Runs with PBEsol in VASP 6.6.1 determine at which share of Ge replaced by Ti the lattice parameter c of GeO2 (Pbcn) comes to 4.86 Å, within 0.01 Å. Calculations are available only at 0, 25, 50, 75 and 100 %.

A first run at 25 % gives 4.82 Å.

The value is too low. With a single run the direction is unclear, so a second run is made at 75 %. It gives 4.86 Å.

With the target of 4.86 Å met within tolerance, no further run is needed. The search took two runs.